### Search among crystals of space group P3m1 for a given Debye temperature

Task: among 15 crystals of space group P3m1, find one with a Debye temperature of 163.69 K, within 20.00 K. Method: PBEsol. Program: the unnamed code. One candidate per run.

Known values of mean nearest-neighbour distance from earlier calculations are given in the table for each candidate.

```
candidate    mean nearest-neighbour distance (Å)
ZnCdSe2                                    2.491
Nb2WCN2                                    2.187
NbVCO                                      2.106
InSbAsN                                    2.337
Zn3Cd3Se2S4                                2.416
TiNbB                                      2.216
InAgSe2                                    2.578
MgGeN2                                     1.876
Zn3TeSeS                                   2.427
ZrHf2VN4                                   2.191
CuAuPdSn2                                  2.632
TaNb4CN4                                   2.208
GaIn2N3                                    2.045
HfCdN2                                     2.165
Pt2RhIr                                    2.681
```

Earlier data on crystals of space group P3m1: mean nearest-neighbour distance and Debye temperature mostly move in opposite directions. So a larger mean nearest-neighbour distance points to a lower Debye temperature. This guides the selection.

The first candidate, MgGeN2, gives 587.35 K. The last result is too high, so the search moves to a larger mean nearest-neighbour distance. InSbAsN (2.337 Å) gives 218.88 K. A straight line through the last two results puts the target at a mean nearest-neighbour distance of about 2.406 Å. Of the candidates left, Zn3Cd3Se2S4 comes nearest with 2.416 Å, and it gives 248.69 K. The result of Zn3Cd3Se2S4 contradicts the rule of thumb. It lies further from the target. The mean nearest-neighbour distance is not the only factor. The search goes on. To bring the value down, I picked ZnCdSe2, with a larger mean nearest-neighbour distance (2.491 Å), and got 215.72 K. A linear estimate places the target near a mean nearest-neighbour distance of 2.609 Å. The next candidate is CuAuPdSn2 (2.632 Å), the closest of those remaining, with a result of 159.46 K. It matches 163.69 K within the tolerance. The search ends with this crystal.